On the choice of biaxial strain in the (0001) plane for a specified density in Ga2InBi3 (P3m1)

The question is at which biaxial strain in the (0001) plane the density of Ga2InBi3 (P3m1) reaches 7.32 g/cm³, within 0.01 g/cm³. It is answered by calculations with PBEsol in GPAW. At settings other than -1.6, -0.8, 0, +0.8 and +1.6 %, no runs could be done.

The first run, at 0 %, gives 7.25 g/cm³.
It is known that stretching a crystal usually lowers its density. With the current value too low, the search therefore moves to -1.6 %, where the result is 7.40 g/cm³.
A linear estimate from the last two results places the target near -0.75 %. The run is made at -0.8 %, the closest available setting, and yields 7.32 g/cm³.
The deviation from the target is now within the tolerance, and the search is concluded.